### Matching a required shear modulus within crystals of four elements

I ask which of 10 crystals of four elements has a shear modulus of 11.1 GPa, within 2.0 GPa, and calculate the shear modulus for one candidate at a time with MACE-MPA-0 in MACE. From earlier calculations, the candidates have the mean nearest-neighbour distances shown here.

```
candidate,structure,mean nearest-neighbour distance (Å)
RuSnPb2O6,C2/m,2.138
Zr3Ta3Al2C4,P3m1,2.354
MnAl9HgMo,P-6m2,2.619
MnZnCd2S4,Cm,2.430
ZrTiPb2O6,Pmm2,2.046
HfTiZn2O6,C2/m,1.963
ZnCdSn2Sb4,Aem2,2.724
CoNiOsSi6,Imm2,2.345
ScTaPb2O6,Amm2,2.064
YSc2AlO6,P-6m2,2.034
```

Earlier results for crystals of four elements show that those with a larger mean nearest-neighbour distance mostly have a lower shear modulus, and I use this to guide the choice. For YSc2AlO6, the first candidate, the result is 47.5 GPa. The value exceeds the target. Next comes CoNiOsSi6, with a larger mean nearest-neighbour distance of 2.345 Å, and it gives 31.1 GPa. Drawing a straight line through the two latest results, I expect the target at a mean nearest-neighbour distance of roughly 2.724 Å. Among those left, ZnCdSn2Sb4, at 2.724 Å, is nearest, and I obtain 11.3 GPa. With this result the crystal matches the target, and I stop.